TiSe2 (CdI2 type): the pressure that gives a Fermi velocity of 4.41 ×10⁵ m/s within 0.01 ×10⁵ m/s is sought. Each run uses LDA in FLEUR. All structures were relaxed with PBE+D3(BJ) before these calculations. Only 0, 0.5, 1, 1.5 and 2 GPa are open for calculation.

The starting run, at 0 GPa, yields 4.26 ×10⁵ m/s. Starting at an end of the range gave a value that was too low. That leaves settings on one side only. The next run uses 0.5 GPa and gives 4.34 ×10⁵ m/s. A straight line through the last two runs reaches the target near 0.94 GPa. Nearest available setting 1 GPa gives 4.41 ×10⁵ m/s. This is within tolerance of the target, so the search ends.